### Which biaxial strain in the (0001) plane gives MoP (NiAs type) the maximum zone-centre phonon frequency without LO shift we want

For MoP (NiAs type), I look for the biaxial strain in the (0001) plane at which the maximum zone-centre phonon frequency without LO shift comes to 451 cm⁻¹, within 1 cm⁻¹, using r2SCAN in VASP 6.6.1. The available runs cover -2, -1, 0, +1 and +2 %, with nothing in between.

The first run, at -1 %, gives 465 cm⁻¹.

Too high so far, and one point does not show which way to move. A second run at +1 % gives 451 cm⁻¹.

That is within the tolerance, and the search stops here.